**Finding the biaxial strain in the (001) plane at which BaYSe2F (P4/mmm) reaches a target volume per atom**

Calculations with PBEsol in Quantum ESPRESSO 7.5 are used to determine the biaxial strain in the (001) plane at which the volume per atom of BaYSe2F (P4/mmm) equals 25.06 Å³, within a tolerance of 0.07 Å³. Runs are available at -3, -2, -1 and 0 % and at no other settings.

We begin at 0 % and obtain 26.39 Å³. The value obtained so far is too high. Since stretching a crystal usually gives it more volume, the next run uses −2 %, which gives 25.47 Å³. According to a straight line through the last two points, the target lies at roughly −2.9 %. At −3 %, the nearest available setting, the value is 25.02 Å³. This agrees with the target of 25.06 Å³ within the tolerance, which concludes the search after three runs.